Using HSE06 in VASP 6.6.1, the minimum direct gap was calculated for one candidate at a time, to find which of 11 crystals that contain sulfur reaches 2.24 eV, within 0.07 eV.

The mean atomic mass of every candidate is already known and is listed below.

<table>
<tr><th>candidate</th><th>mean atomic mass (u)</th></tr>
<tr><td>ZnS (rock salt)</td><td>48.72</td></tr>
<tr><td>Sr2TeS (R-3m)</td><td>83.72</td></tr>
<tr><td>Sc2TeS2 (Immm)</td><td>56.33</td></tr>
<tr><td>ZnAg2GeSe2S2 (Fmm2)</td><td>71.98</td></tr>
<tr><td>MgZn3Cd2S6 (P31m)</td><td>53.14</td></tr>
<tr><td>CdS (wurtzite)</td><td>72.23</td></tr>
<tr><td>K2S3 (Cmc2_1)</td><td>34.88</td></tr>
<tr><td>ZnAlPS (R3m)</td><td>38.85</td></tr>
<tr><td>LiMg2GaS4 (I-42m)</td><td>31.69</td></tr>
<tr><td>CuSiSbS (R3m)</td><td>61.36</td></tr>
<tr><td>AlAgS2 (R-3m)</td><td>49.74</td></tr>
</table>

Earlier data on crystals that contain sulfur point the way here. Those with a higher mean atomic mass mostly show a smaller minimum direct gap.

A first calculation for CuSiSbS yields a minimum direct gap of 1.74 eV.

Since the value is too low, the next candidate should have a lower mean atomic mass. That is MgZn3Cd2S6, at 53.14 u, and it yields 2.94 eV.

The last two results, joined by a straight line, suggest a mean atomic mass of about 57.93 u. The nearest candidate still available is Sc2TeS2 at 56.33 u. It gives 2.21 eV.

This crystal is the one we were looking for, so the search stops here.